Among 10 films that contain aluminium, one with an ionisation energy of 4.528 eV (tolerance 0.040 eV) is wanted. Candidates are calculated singly with PBE+D4 in CP2K. All calculations start from structures relaxed with PBEsol.

Earlier calculations give the following values of band gap for the candidates.

```
candidate,crystal structure,film,band gap (eV)
Al3Ga2SbAs4(11-20),R3m,4.1 Å,1.67
AlGa3Sb4(010),Cm,10.8 Å,0.49
InAlN2(11-20),P3m1,8.3 Å,1.06
AlBiO3(11-20),R3c,8.0 Å,2.13
AlN(001),rock salt,4.0 Å,3.17
AlSb(110),zinc blende,8.7 Å,0.73
GaAlN2(11-20),R3m,9.4 Å,2.08
Al2In3As4N(010),R3m,8.1 Å,0.81
AlGaPN(11-20),P3m1,5.3 Å,1.08
AlInTeC(11-20),R3m,7.1 Å,0.45
```

For films that contain aluminium, earlier results link a larger band gap to a higher ionisation energy in most cases. This trend guides which candidate is tried next.

The search begins with AlGaPN(11-20), whose ionisation energy is 5.480 eV.

Since the value is too high, we choose AlInTeC(11-20), whose band gap is smaller at 0.45 eV. The result is 4.567 eV.

This crystal meets the target of 4.528 eV within tolerance, so the search stops.